# Searching crystals of space group R-3 for a crystal with a given effective electron mass

Among 9 crystals of space group R-3, the search looks for one with an effective electron mass of 2.6 mₑ, within 0.1 mₑ. Each candidate is calculated separately with LAK in VASP 6.6.1. A prior relaxation with r2SCAN provided the crystal structures for these calculations. Values of the minimum direct gap, known from earlier calculations, are available for every candidate:

| candidate | minimum direct gap (eV) |
|---|---|
| Sc3AlO6 | 5.0 |
| CsAuC2N2 | 3.7 |
| LaNbSn2O6 | 2.8 |
| AlGa3O6 | 4.7 |
| LaTaSn2O6 | 3.2 |
| AlIn3O6 | 2.7 |
| Y3AlO6 | 5.3 |
| NaAuC2N2 | 2.0 |
| MnGeO3 | 2.4 |

In crystals of space group R-3, the effective electron mass is mostly larger when the minimum direct gap is larger, as earlier results show. The search uses this trend to pick candidates. The first run, for NaAuC2N2, yields an effective electron mass of 0.3 mₑ. The result lies below the target. Next is Sc3AlO6, whose minimum direct gap of 5.0 eV is larger, and the calculation gives 2.6 mₑ. This crystal is the one that was looked for, and the search ends after two runs.